### Films that contain magnesium: selection by minimum direct gap

Which of 9 films that contain magnesium has a minimum direct gap of 1.222 eV, within 0.100 eV? The minimum direct gap is calculated with HSE06 in the unnamed plane-wave code, one candidate at a time. From earlier calculations, the candidates have the following values of mean nearest-neighbour distance.

```
candidate          crystal structure    film  mean nearest-neighbour distance (Å)
MgNiO3(0001)                     R-3   4.5 Å                                 1.85
BaMgF4(010)                   Cmc2_1   7.3 Å                                 2.07
SrMg2As2(11-20)                P-3m1  13.2 Å                                 2.74
Sr2MgSb2(100)                 Cmc2_1   9.5 Å                                 2.98
MgSn2Pb2Se5(100)                Imm2   8.3 Å                                 2.71
Mg6Se5S(010)                    C2/m  11.5 Å                                 2.59
Mg2Cd3Te3Se2(010)                 Cm   4.5 Å                                 2.60
BaMg2As2(11-20)                P-3m1  11.2 Å                                 2.77
Mg2V2O7(110)                    C2/m   5.0 Å                                 1.75
```

Within films that contain magnesium, earlier data show that crystals with a larger mean nearest-neighbour distance mostly have a smaller minimum direct gap. This is used to direct the search.

The calculation for Mg6Se5S(010), the first candidate, gives a minimum direct gap of 2.147 eV. As the value is above the target, BaMg2As2(11-20) is tried next, having a larger mean nearest-neighbour distance (2.77 Å). It yields 1.764 eV. The value lies above the target. The next candidate has a larger mean nearest-neighbour distance: Sr2MgSb2(100), at 2.98 Å, which gives 1.068 eV. The search ends here without a match. On the results so far and the rule guiding the search, the sought crystal should have a mean nearest-neighbour distance between 2.77 Å and 2.98 Å, but none of the untried candidates falls in that range. The nearest result was that of Sr2MgSb2(100), at 1.068 eV.